### Which biaxial strain in the (001) plane gives NiCu2Sn (Cmcm) the mean nearest-neighbour distance I want

The question here is which biaxial strain in the (001) plane gives NiCu2Sn (Cmcm) a mean nearest-neighbour distance of 2.5853 Å, within 0.0008 Å. I calculated it with PET-OMat-S in UPET. I have -1, -0.5, 0, +0.5 and +1 % to choose from when setting up runs, and nothing in between.

The first run, at 0 %, gives 2.5773 Å. The result so far is too low. Since stretching a crystal usually moves its atoms apart, I moved to +0.5 %, which gives 2.5814 Å.

From a linear estimate over the last two runs, the target should be near +0.98 %. The nearest setting I can use is +1 %: 2.5855 Å. The target of 2.5853 Å is met within the tolerance, and the search stops.